The question is at which biaxial strain in the (100) plane the density of Al2Ga3In3N8 (Cm) reaches 5.48 g/cm³, within 0.03 g/cm³. I answered it with PBE calculations in the unnamed code. At the moment the only settings I can compute are -3, -1.5, 0, +1.5 and +3 %.

I started at +1.5 %. That gives 5.62 g/cm³. Right now the value is too high. Since stretching a crystal usually lowers its density, I moved to +3 %. The value there is 5.50 g/cm³. That result meets the target within the tolerance. No further runs are needed.